Here's the question. We have 15 films that contain germanium. Which one has an ionisation energy of 8.3 eV, within 0.1 eV? We calculate the ionisation energy with HSE06@PBE in GPAW, one candidate at a time. The geometries here were relaxed with PBEsol first. These calculations used them as they were. We already know the band gap of each candidate from earlier calculations. Here they are.

| candidate | crystal structure | film | band gap (eV) |
|---|---|---|---|
| SiGeN2O(010) | Cc | 11.3 Å | 3.9 |
| SiGe3(10-10) | P6_3mc | 3.4 Å, H-capped | 2.4 |
| Ge2TeS(010) | Cm | 8.0 Å | 1.2 |
| Si3GeBr(010) | – | 13 Å, H-capped, Br at the surface | 1.1 |
| Si2GeN4(010) | P2_1/m | 4.5 Å | 1.9 |
| CaLi2GeO4(100) | I-42m | 5.1 Å | 5.2 |
| Ge3Sn2O10(001) | – | 7 Å, Sn at the surface | 1.9 |
| Si3GeC2(110) | C222_1 | 13.6 Å | 1.1 |
| MgGeO3(001) | C2/m | 18.7 Å | 4.4 |
| Li2GeO3(110) | Cmc2_1 | 4.8 Å | 5.1 |
| ZnGeN2(010) | Pna2_1 | 9.6 Å | 3.0 |
| MgGeN2(100) | Pna2_1 | 11.0 Å | 2.6 |
| SiGe5(010) | Imm2 | 6.0 Å, H-capped | 2.0 |
| SiGe(100) | Imm2 | 3.9 Å, H-capped | 2.9 |
| Ga2SiGeO7(010) | Cm | 4.1 Å | 3.5 |

In films that contain germanium, earlier results link the two. A larger band gap mostly means a higher ionisation energy. We let that steer the choice.

For MgGeO3(001), the ionisation energy is 7.8 eV. That's our starting point. Too low. So next we want a larger band gap. That's Li2GeO3(110), at 5.1 eV. It gives 7.3 eV. That's the wrong way for Li2GeO3(110), even though the rule of thumb said otherwise. So the band gap isn't everything. The search goes on. To raise the result, we choose CaLi2GeO4(100), whose band gap of 5.2 eV is larger. The calculation gives 8.3 eV. Good. This is the crystal we wanted.